The question here is the pressure at which the band gap of W3MoSe8 (Pmm2) comes to 1.051 eV, within 0.030 eV. It is answered by calculations with GFN1-xTB in tblite. Calculations can be done at 0, 1.5, 3 and 6 GPa and at no other setting.

Starting at 0 GPa, the result is 1.199 eV.

A value that is too high at the outermost setting leaves a single direction open. The search therefore continues with 1.5 GPa and obtains 1.066 eV.

The result lies close enough to 1.051 eV, so the search stops after two runs.